Goal: find the biaxial strain in the (001) plane that gives AlCuTe2 (I-42d) a mean nearest-neighbour distance of 2.5494 Å, to within 0.0007 Å. Each run is a PBEsol+D3 calculation in SIESTA. The available settings are -2.4, -1.6, -0.8 and 0 %. No other settings can be run.

We start at −0.8 %. The result is 2.5595 Å. The value so far is too high. Since stretching a crystal usually moves its atoms apart, the next setting is −2.4 %. It gives 2.5496 Å. This lies within the tolerance of the target. The search took two runs.